**Candidates among crystals of two elements for a set Fermi velocity**

PBEsol calculations in SIESTA are run on 11 crystals of two elements, one at a time, until one shows a Fermi velocity of 8.10 ×10⁵ m/s within 0.20 ×10⁵ m/s. Known mean nearest-neighbour distances from earlier calculations, one per candidate:

```
candidate	structure	mean nearest-neighbour distance (Å)
CrN	rock salt	2.043
Au2Pd	I4/mmm	2.761
NiAg	R-3m	2.665
ZrAs	rock salt	2.713
WN	wurtzite	1.993
CuPt	WC type	2.648
NbAl3	I4/mmm	2.705
Fe2Co	Fmmm	2.418
FeTe	NiAs type	2.593
CuS	P4_2/mmc	2.283
MnZn3	Cmmm	2.628
```

Among crystals of two elements, a larger mean nearest-neighbour distance has mostly gone with a higher Fermi velocity in earlier results, and the search uses this.

The first candidate is NiAg, with a Fermi velocity of 3.16 ×10⁵ m/s. To raise the value, the next choice has a larger mean nearest-neighbour distance: ZrAs, with 2.713 Å, giving 7.45 ×10⁵ m/s. Since the value falls short of the target, we pick Au2Pd, with a larger mean nearest-neighbour distance of 2.761 Å. Its result is 9.46 ×10⁵ m/s. The search ends without a match. Based on the results so far and the rule guiding the search, the wanted crystal should have a mean nearest-neighbour distance between 2.713 Å and 2.761 Å, but none of the untried candidates falls in that range. The closest result was that of ZrAs, at 7.45 ×10⁵ m/s.